Looking for the strain along [001] under uniaxial stress that gives Hf2N (rutile) a volume per atom of 15.530 Å³ (within 0.020 Å³). Using PBE in VASP. We can compute at 0, +1, +2 and +3 % and at no other settings.

At 0 % the value is 15.486 Å³. Value too low at this point. Stretching a crystal usually gives it more volume, so we try +2 % next. The run gives 15.659 Å³. The target sits between 0 % and +2 %. So +1 % next. Value: 15.572 Å³. Target 15.530 Å³ sits between 0 % and +1 %. No available setting in between. Neither result is within the tolerance. Closest: +1 %, 15.572 Å³. Straight-line estimate for the target: about +0.5 %.